Which of 12 crystals that contain nitrogen has an electronic permittivity of 4.94, within 0.08? The electronic permittivity is calculated with r2SCAN in the unnamed code, one candidate at a time. The crystal structures were relaxed beforehand with PBE, a different method from the one used for the values here. Values of the minimum direct gap for all candidates, known from earlier calculations, are given here.

| candidate | structure | minimum direct gap (eV) |
|---|---|---|
| Sc3Ga2N5 | C2/m | 1.947 |
| Zr3Ge3N8 | R3 | 1.643 |
| ScAlIn2N4 | Cm | 1.479 |
| YGa5N6 | P3m1 | 1.893 |
| GaAlN2 | P3m1 | 2.880 |
| Hf3Ge3N8 | R3 | 1.618 |
| SiGe5N8 | Pm | 2.706 |
| ZrSi5N8 | I-4 | 3.792 |
| AlGa5N6 | P3m1 | 2.388 |
| Ge3N4 | P31c | 2.441 |
| AlBN2 | P3m1 | 5.005 |
| SrCaNCl | R3m | 2.473 |

Earlier data on crystals that contain nitrogen show a tendency that helps here. Those with a larger minimum direct gap mostly have a lower electronic permittivity, and the next candidate is chosen accordingly.

For GaAlN2, the first candidate, the calculated electronic permittivity is 4.85.

That is too low, so the next candidate has a smaller minimum direct gap: SiGe5N8, with 2.706 eV. It gives 4.75.

With SiGe5N8 the value moved away from the target. The minimum direct gap is a useful guide but not a complete one, so we continue. Since the result lies below the target, we turn to a crystal with a smaller minimum direct gap. This is SrCaNCl, at 2.473 eV, and it gives 4.28.

The result for SrCaNCl moved away from the target, against the rule of thumb, so the minimum direct gap is not all that counts. The search continues. Since the result lies below the target, we turn to a crystal with a smaller minimum direct gap. This is YGa5N6, at 1.893 eV, and it gives 6.06.

A straight line through the last two results puts the target at a minimum direct gap of about 2.258 eV. Of the candidates left, AlGa5N6 comes nearest (2.388 eV), and it gives 5.32.

A linear estimate from the last two results places the target near a minimum direct gap of 2.642 eV. The closest remaining candidate is Ge3N4, at 2.441 eV. It gives 4.93.

This crystal meets the target of 4.94, and the search stops after six runs.